### Setting the pressure to obtain a target density for ZrTiO4 (P-4m2)

Our question concerns ZrTiO4 (P-4m2): what pressure brings its density to 5.721 g/cm³, give or take 0.020 g/cm³? To find out, we run PBEsol calculations in VASP. The calculations in this exercise can only be run at the following settings: 0, 3, 6 and 12 GPa.

A first run at 0 GPa gives a value of 5.403 g/cm³. Our current result is too low, and we know that pressure raises the density. This tells us which side of the range to search, and the next run, with 3 GPa, gives 5.491 g/cm³. The linear estimate based on the last two runs is about 10.8 GPa. Since 12 GPa is the nearest setting we have, we run there and find 5.721 g/cm³. The result is within the accepted tolerance, so we can stop.

The following table gathers the runs just described, keeping the order in which they were done.

```
pressure (GPa)  density (g/cm³)
0                         5.403
3                         5.491
12                        5.721
```